## Looking among crystals that contain copper for a given shear modulus

The question is which of 8 crystals that contain copper has a shear modulus of 9.5 GPa, within 1.0 GPa. We calculate the shear modulus one candidate at a time, with r2SCAN+D4 in the unnamed code.

The following table lists the mean nearest-neighbour distance for each candidate, taken from earlier calculations.

```
candidate	structure	mean nearest-neighbour distance (Å)
CuInS2	P6_3/mmc	2.240
InCuSe2	P6_3/mmc	2.364
GaInCu2O4	P-6m2	1.898
Cu3AgBr4	P-43m	2.476
CuAg3Br4	P-43m	2.534
CuAgBr2	P-4m2	2.504
CuBr	zinc blende	2.437
InCuO2	P6_3/mmc	1.913
```

Earlier results for crystals that contain copper show that those with a larger mean nearest-neighbour distance mostly have a lower shear modulus, and this guides the choice.

The search begins with CuInS2, whose shear modulus turns out to be 13.8 GPa. We are above the target, so we move to a larger mean nearest-neighbour distance and take InCuSe2 (2.364 Å). The result is 9.3 GPa. The search is complete after two runs, since this crystal meets the requirement.